## Locating a target in-plane stress for HfMoO5 (Pm) by scanning the biaxial strain in the (001) plane

The target is an in-plane stress of 4.169 GPa (within 0.400 GPa) for HfMoO5 (Pm). Calculations with PBEsol in VASP locate the required biaxial strain in the (001) plane. The accessible settings are limited to -1.5, -0.75, +0.75 and +1.5 %.

Initially, at -1.5 %, the value is -4.038 GPa. The value so far is too low. Since more stretching needs more tensile stress, the next run uses +0.75 % and gives 1.954 GPa. From a straight line through the two latest results, the target lies near +1.58 %. We use +1.5 %, the closest setting, and obtain 3.929 GPa. The result agrees with the target of 4.169 GPa within the tolerance, and the search is complete.